# A search among crystals that contain nitrogen for a chosen effective hole mass

The question was which of 11 crystals that contain nitrogen had an effective hole mass of 0.76 mₑ, within 0.03 mₑ. The effective hole mass was calculated with rSCAN in Quantum ESPRESSO 7.5, one candidate at a time. Before these calculations, the structures had been relaxed with a different method, r2SCAN. The minimum direct gap of each candidate was known from earlier calculations and is listed in the following table.

| candidate | structure | minimum direct gap (eV) |
|---|---|---|
| ScAl3N4 | Pm-3m | 2.593 |
| YAl3N4 | Pm-3m | 2.079 |
| YScAl2N4 | Cm | 2.177 |
| Al5BN6 | P3m1 | 4.474 |
| ScBN2 | P3m1 | 2.316 |
| B2PN | P3m1 | 1.044 |
| Si3N4 | P6_3/m | 5.214 |
| B2PN | P-4m2 | 0.699 |
| ZrCdN2 | P3m1 | 1.541 |
| AlBN2 | P3m1 | 4.844 |
| Li3N | P6_3/mmc | 2.720 |

Among crystals that contain nitrogen, a larger minimum direct gap had mostly gone with a larger effective hole mass in earlier results. The choice of candidates followed this trend. The search began with ScAl3N4, which gave 0.43 mₑ. Too low a value led to Al5BN6, whose minimum direct gap of 4.474 eV was larger. The calculation gave 0.78 mₑ. The crystal examined last was accordingly the one being looked for.